We search 10 crystals of space group P3m1 for a volume per atom of 21.3 Å³, allowing 0.6 Å³ either way. One candidate at a time, the volume per atom is calculated with PBE+U in VASP.

Here is the mean atomic mass of each candidate, known before the search begins.

```
candidate    mean atomic mass (u)
Ca2GdAu14Sb                   173
YMn3AgO8                       38
Ba2CoRuO6                      53
BaNaVO4                        39
LiYCr3O8                       29
Eu3Au14Bi                     190
Zn5CdTe3Se3                    88
Zn2SeS                         60
ZnCdTe2                       108
HgPb2SeS2                     126
```

Earlier results for crystals of space group P3m1 show that those with a higher mean atomic mass mostly have a larger volume per atom as well. We use this to guide the choice among the candidates.

The first candidate is Ba2CoRuO6, and its volume per atom comes out at 13.6 Å³. That is too low, so next we take a crystal with a higher mean atomic mass: ZnCdTe2, whose mean atomic mass is 108 u. It gives 32.7 Å³. Joining the last two results with a straight line points to a mean atomic mass of about 75 u. Among the remaining crystals, Zn5CdTe3Se3 is closest with 88 u. It yields 27.0 Å³. Drawing a straight line through the last two results, we expect the target near a mean atomic mass of 68 u. The closest remaining candidate is Zn2SeS, at 60 u, which gives 21.5 Å³. This is the crystal that meets the target, found after four runs.